# Screening crystals of space group Cm that contain sulfur by density

For 12 crystals of space group Cm that contain sulfur, r2SCAN+rVV10 calculations in the unnamed plane-wave code determine the density one crystal at a time until one matches 7.27 g/cm³ within 0.10 g/cm³.

The following table gives the known mean atomic mass for all candidates.

| candidate | mean atomic mass (u) |
|---|---|
| LaScTa2S8 | 66.85 |
| LaTa2AlS8 | 65.36 |
| TaSn2SeS5 | 73.07 |
| V2W2Te3S5 | 84.39 |
| LaLuTa2S8 | 77.69 |
| WMo3Te5S3 | 100.49 |
| Sc2TeSeS | 65.71 |
| In6Se5S | 92.99 |
| Sn4Se3S5 | 72.67 |
| TaWMoS6 | 72.57 |
| Pd2SiGeS6 | 50.59 |
| Mo4Te3S5 | 77.24 |

Earlier results for crystals of space group Cm that contain sulfur show that those with a higher mean atomic mass mostly have a higher density. This guides the choice among the candidates. LaTa2AlS8 comes first and gives a density of 4.63 g/cm³. The result falls short of the target. We pick WMo3Te5S3, with a higher mean atomic mass of 100.49 u, and obtain 7.30 g/cm³. That matches the target of 7.27 g/cm³ within the tolerance, and the search ends after two runs.